## Mean nearest-neighbour distance of Nb2MnCrP2 (Pmn2_1) as a function of shear strain between [100] and [010]

The runs below seek the shear strain between [100] and [010] at which Nb2MnCrP2 (Pmn2_1) has a mean nearest-neighbour distance of 2.391 Å, within 0.001 Å. All of them were carried out with SevenNet-l3i5 in SevenNet 0.13.0. Because runs are possible only at 0, +1.5, +3 and +4.5 %, any setting outside this list lies beyond what the data set can address.

The initial run is made at +1.5 % and gives 2.403 Å.

This is too high, and a single run does not show which way to move, so a second run is made at +3 %, which gives 2.397 Å.

From a straight line through the previous two points, the target should lie at about +4.5 %. The run at +4.5 %, the closest setting available, returns 2.391 Å.

This is within the tolerance of the target, so the search ended here after three runs.